Finding a target minimum direct gap among crystals of space group C222_1

This search goes through 10 crystals of space group C222_1, calculating the minimum direct gap of each in turn with PBE0@PBE in GPAW, until one reaches 4.11 eV within 0.20 eV. All crystal structures had been relaxed with PBEsol before these calculations. Each candidate's mean atomic mass is known in advance and listed below.

| candidate | mean atomic mass (u) |
|---|---|
| SnSiO4 | 35.1 |
| SiGeO4 | 27.5 |
| Li2BeSiO4 | 14.4 |
| AlPO4 | 20.3 |
| LaSb3O9 | 49.9 |
| SiCO4 | 17.3 |
| LaAs3O9 | 39.1 |
| SiO2 | 20.0 |
| LaN3O9 | 25.0 |
| LaP3O9 | 28.9 |

Among crystals of space group C222_1, earlier results show that a higher mean atomic mass mostly goes with a smaller minimum direct gap, and the choice follows this.

1. A first calculation, for SiCO4, returns 9.27 eV.
2. Since the result exceeds the target, LaAs3O9 follows, with a higher mean atomic mass of 39.1 u, and yields 5.72 eV.
3. Linear estimate: a mean atomic mass near 49.0 u. The closest remaining candidate is LaSb3O9 at 49.9 u, which yields 4.10 eV.

That matches the target of 4.11 eV, so this is the crystal the search was looking for. Total: three runs.